**TaTe2 (P6_3/mmc): the number of layers needed for a target density of states near the Fermi level**

Target: a density of states near the Fermi level of 0.930 states/eV per atom, within 0.008 states/eV per atom, for TaTe2 (P6_3/mmc). Setting varied: number of layers. Method: PBE in CP2K. The geometries used here were relaxed with PBE+D3(BJ) in an earlier step. No setting other than 1, 2, 3 and 5 layers can be run.

Run one, at 2 layers: 0.854 states/eV per atom.

This is too low, and a single run does not show which way to go. A second run at 1 layer gives 0.931 states/eV per atom.

The result lies close enough to 0.930 states/eV per atom, within the tolerance, and the search is complete.